The aim is to find the biaxial strain in the (0001) plane at which Ge4SnTe4Se (R3m) has a band gap of 0.48 eV, to within 0.02 eV. Each run uses rev-vdW-DF2 in CP2K. The crystal structures were relaxed beforehand with rVV10. Calculations are available only at -2.4, -1.2, 0, +1.2 and +2.4 %.

The first run, at -1.2 %, gives 0.35 eV. The result lies below the target. To learn which way to move, a second run is made at -2.4 %. It gives 0.21 eV. A straight line through the last two runs reaches the target at about -0.1 %. The nearest available setting is 0 %, which gives 0.47 eV. With the target at 0.48 eV, the result falls within the tolerance. The search therefore stops.

The runs described above are listed below in the order in which they were made.

```
strain (%)  band gap (eV)
-1.2                 0.35
-2.4                 0.21
0                    0.47
```